Searching among crystals of four elements for a given minimum direct gap

The question addressed here is which of 10 crystals of four elements has a minimum direct gap of 2.19 eV, within 0.08 eV. The minimum direct gap is calculated with PBE in CP2K 2026.2 for one candidate at a time.

For each of the candidates, the volume per atom is known from previous calculations, as summarised in the table that follows.

| candidate | structure | volume per atom (Å³) |
|---|---|---|
| Li2Nb2PbO7 | I4/mmm | 12.4 |
| Al4GaIn2Sb7 | Imm2 | 32.0 |
| Zn2SiGeN4 | Pc | 11.2 |
| Al2InSbAs2 | I-4m2 | 27.8 |
| Mg2TiSnO6 | R3 | 11.3 |
| TiAl2PbO6 | Imm2 | 10.7 |
| AlB2AsP2 | I-4m2 | 15.3 |
| HfSiGeSe6 | P2 | 38.2 |
| MgCd2SnSe4 | Pmm2 | 34.2 |
| Li2AlInTe4 | I-4 | 32.1 |

The choice of candidates is guided by earlier results for crystals of four elements, in which the minimum direct gap is mostly smaller where the volume per atom is larger. For the first candidate, HfSiGeSe6, the result is 0.57 eV. The result lies below the target, so the next candidate should have a smaller volume per atom. This is AlB2AsP2, whose volume per atom is 15.3 Å³, and it yields 0.74 eV. The result is too low, so a candidate with a smaller volume per atom is needed, and Zn2SiGeN4, at 11.2 Å³, gives 2.55 eV. A linear estimate based on the last two results suggests a volume per atom of about 12.0 Å³. Of the remaining crystals, Li2Nb2PbO7 (12.4 Å³) lies nearest to this, and its result is 2.14 eV. The search therefore ends with this crystal, which matches the target of 2.19 eV after four runs.